**The lattice parameter a of ZnPt (P4/mmm) as a function of pressure**

At which pressure does the lattice parameter a of ZnPt (P4/mmm) reach 2.8203 Å, within 0.0010 Å? We answer this with PBEsol calculations in GPAW 26.7.0. Only the settings 0, 2.5, 5 and 7.5 GPa are available for runs.

The search begins at 0 GPa, with a result of 2.8392 Å.

It is known that pressure usually shortens the lattice parameters. The value so far is too high, so the next run uses 5 GPa, with a result of 2.8206 Å. The target is reached at 5 GPa, with 2.8206 Å. This took two runs.